Strain along [100] under uniaxial stress and the density of PdPt3Si3Ge (Pm)

Calculations with LDA in GPAW 26.7.0 show at which strain along [100] under uniaxial stress the density of PdPt3Si3Ge (Pm) comes to 11.92 g/cm³, within 0.01 g/cm³. The available settings are -2, -1, 0, +1 and +2 %. No others can be used.

We start at 0 %. The result is 11.85 g/cm³.

The value so far is too low. It is known that stretching a crystal usually lowers its density. The next run therefore used -1 % and gave 11.88 g/cm³.

A straight line through the last two runs reaches the target at about -2.3 %. The nearest available setting is -2 %. It gives 11.92 g/cm³.

This matches the target within the tolerance, so the search ends after three runs.